**A screen of crystals that contain nitrogen by band gap**

To find a crystal with a band gap of 2.8 eV within 0.1 eV among 13 crystals that contain nitrogen, candidates are calculated one after another with r2SCAN+D3(BJ) in GPAW. Before these calculations, the geometries were relaxed with PBE+D3(BJ). For all candidates, the mean atomic mass is available beforehand:

| candidate | structure | mean atomic mass (u) |
|---|---|---|
| Al2GaB3N6 | Cm | 20.0 |
| AlB3N4 | Pmm2 | 14.4 |
| Al5InAs3N3 | P3m1 | 43.0 |
| GaN | zinc blende | 41.9 |
| ZnSiN2 | P-6m2 | 30.4 |
| Al3GaB4N8 | Pmm2 | 19.1 |
| AlB7N8 | P-6m2 | 13.4 |
| ZnGeN2 | P-6m2 | 41.5 |
| CdSiN2 | P-6m2 | 42.1 |
| LiH2N | Pccn | 5.7 |
| SiPbN2F2 | Cmmm | 50.2 |
| BePbN2 | P-6m2 | 61.1 |
| AlGa5N6 | P-6m2 | 38.3 |

Among crystals that contain nitrogen, a higher mean atomic mass mostly goes with a smaller band gap, according to earlier results. The search uses this trend to pick the next candidate. First, CdSiN2 is calculated, giving a band gap of 0.0 eV. This is too low, so a crystal with a lower mean atomic mass is next: AlB7N8, with 13.4 u. It gives 3.0 eV. From a linear estimate, the target should correspond to a mean atomic mass of about 15.3 u. Next is AlB3N4, whose mean atomic mass of 14.4 u is nearest to that, giving 2.9 eV. With this result the crystal sought is found, and no further candidates are examined.